Goal: among 11 crystals of space group I4/mmm that contain sulfur, find one with a maximum zone-centre phonon frequency without LO shift of 593 cm⁻¹ (tolerance 10 cm⁻¹). Each candidate is calculated separately in VASP at the PBEsol level. From previous calculations, the mean nearest-neighbour distance of each candidate is listed below.

| candidate | mean nearest-neighbour distance (Å) |
|---|---|
| La2TeS2 | 2.951 |
| Th2SN2 | 2.512 |
| MgPb2SeS2 | 2.718 |
| Ba2ZrS4 | 2.662 |
| Pb5Se4S | 3.006 |
| CsS2 | 2.421 |
| Ba3SO2 | 2.723 |
| Ba3Y2S6 | 2.708 |
| TlNi2S2 | 2.426 |
| MgSn2SeS2 | 2.691 |
| MgGe2SeS2 | 2.676 |

Guide for the choice: in earlier results for crystals of space group I4/mmm that contain sulfur, a larger mean nearest-neighbour distance mostly comes with a lower maximum zone-centre phonon frequency without LO shift.

Beginning with MgSn2SeS2 gives 265 cm⁻¹.

To bring the value up, CsS2 is chosen (mean nearest-neighbour distance 2.421 Å, smaller). Result: 595 cm⁻¹.

It meets the target of 593 cm⁻¹. This is the crystal sought.